Find the biaxial strain in the (0001) plane at which Na3P (P6_3/mmc) has a volume per atom of 23.455 Å³, within 0.080 Å³. The runs use PBEsol in GPAW. Runs are possible only at -2, -1, 0, +1 and +2 %.

A first run at 0 % yields 23.053 Å³. So far the result is too low, and stretching a crystal usually gives it more volume. This points to +1 %, which gives 23.468 Å³. Answer: +1 %, which gives 23.468 Å³. Two runs were needed in all. Exactly 23.455 Å³ would lie at about +0.97 %, by interpolation between the runs.